# A search through films that contain tantalum for a wanted value of density of states near the Fermi level

The task is to find, among 9 films that contain tantalum, one whose density of states near the Fermi level is 0.742 states/eV per atom to within 0.020 states/eV per atom. Each candidate is calculated in turn with PBE in VASP 6.6.1. The table below lists the mean nearest-neighbour distance for each candidate, taken from earlier calculations.

| candidate | crystal structure | film | mean nearest-neighbour distance (Å) |
|---|---|---|---|
| Ta2V3B10(11-20) | – | 8 Å, Ta at the surface | 1.896 |
| TaNb3V2N6(10-10) | P-62m | 13.0 Å | 2.105 |
| TiTa3(010) | Cmmm | 4.7 Å | 2.680 |
| Ta2AsP(010) | Imm2 | 8.6 Å | 2.535 |
| TaVO4(010) | Cmmm | 13.5 Å | 1.969 |
| Ta2VC3(001) | – | 14 Å, Ta at the surface | 2.138 |
| TaNbVC3(010) | Imm2 | 4.4 Å | 2.101 |
| TaMnSi4(100) | C2/m | 11.7 Å | 2.481 |
| Cs2TaCl6(111) | Fm-3m | 18.4 Å | 2.711 |

We can be guided by a trend seen before in films that contain tantalum: those with a larger mean nearest-neighbour distance mostly have a higher density of states near the Fermi level.

1. A calculation for TaNbVC3(010) comes first and yields 0.451 states/eV per atom.
2. The value falls short, which points to a crystal with a larger mean nearest-neighbour distance. For TaMnSi4(100) (mean nearest-neighbour distance 2.481 Å) the calculation yields 0.508 states/eV per atom.
3. Too low. We therefore choose TiTa3(010), whose mean nearest-neighbour distance is larger (2.680 Å), and find 1.831 states/eV per atom.
4. From a straight line through the last two results we estimate a mean nearest-neighbour distance of 2.516 Å. The nearest candidate left is Ta2AsP(010), with 2.535 Å, giving 0.661 states/eV per atom.

Let us take stock. The rule behind the search, applied to the results we have, says the wanted crystal should have a mean nearest-neighbour distance from 2.535 Å to 2.680 Å. Checking the untried candidates shows that none has a value there. The search therefore finishes without a match, and the closest result is still Ta2AsP(010)'s, at 0.661 states/eV per atom.